Using SevenNet-0 in SevenNet, I calculated the Young's modulus for one candidate at a time, to find which of 11 crystals of four elements reaches 64 GPa within 8 GPa. The following table gives the formation energy of the candidates, taken from earlier calculations.

| candidate | formation energy (eV/atom) |
|---|---|
| Hf2SiGeO8 (I-4m2) | −2.92 |
| Na2NbSbO6 (Fm-3m) | −2.00 |
| ZnAl4CdO8 (Cm) | −2.40 |
| Ti4NiPt3Ge4 (P-43m) | −0.84 |
| TiNbAlMo (F-43m) | −0.31 |
| PtIrWMo (Pmm2) | −0.40 |
| La2ScAlO6 (R-3) | −3.44 |
| GaIn2Cu3Se6 (P-4m2) | −0.46 |
| KNaTa2O6 (P4/mmm) | −2.69 |
| HfVMnOs (F-43m) | −0.28 |
| Al2GaSb2As (P3m1) | −0.26 |

To choose the next candidate, I relied on earlier results for crystals of four elements: those with a higher formation energy mostly show a lower Young's modulus.

The first calculation, for GaIn2Cu3Se6, gave 44 GPa. This value is too low. A lower formation energy was called for, so I chose Ti4NiPt3Ge4, at −0.84 eV/atom, which gave 69 GPa. This crystal is therefore the one sought, found after two runs.